# Selecting from crystals that contain beryllium by Young's modulus

This example searches 12 crystals that contain beryllium for a Young's modulus of 44.6 GPa, within 3.0 GPa. Using MACE with MACE-MPA-0+D3(BJ), we calculate the candidates one by one.

Earlier calculations already give the mean nearest-neighbour distance of each candidate, as listed in the table below.

| candidate | mean nearest-neighbour distance (Å) |
|---|---|
| ZnBe3Te3S (R3m) | 2.30 |
| ZnBe3Se3S (R3m) | 2.20 |
| BeCd2HgSe4 (Pmm2) | 2.44 |
| BeSnS2 (Cm) | 2.20 |
| BeCd2HgS4 (Pmm2) | 2.31 |
| Zn3Be2HgS6 (P3m1) | 2.24 |
| Be2SiGeAs3P (P1) | 2.21 |
| Be2SiGeAsP3 (P1) | 2.18 |
| BeHg4Te5 (Imm2) | 2.67 |
| BeCdSeS (P3m1) | 2.24 |
| Zn3BeCd4S8 (Pm) | 2.32 |
| Be4I5Br3 (P1) | 2.29 |

Among crystals that contain beryllium, earlier results show a general pattern: where the mean nearest-neighbour distance is larger, the Young's modulus is mostly lower. This helps guide the search.

First we calculate BeSnS2 and obtain 52.1 GPa. Too high. Zn3Be2HgS6, with a larger mean nearest-neighbour distance of 2.24 Å, comes next. It yields 78.5 GPa. The result for Zn3Be2HgS6 moved away from the target, against the rule of thumb. So the mean nearest-neighbour distance is not all that counts. The search continues. As the last value lies above the target, Zn3BeCd4S8, with a larger mean nearest-neighbour distance of 2.32 Å, follows. It yields 59.6 GPa. This is too high, so a crystal with a larger mean nearest-neighbour distance comes next: BeCd2HgSe4, with 2.44 Å. It gives 44.6 GPa. Since the result lies within the tolerance of the target, this is the crystal we were searching for.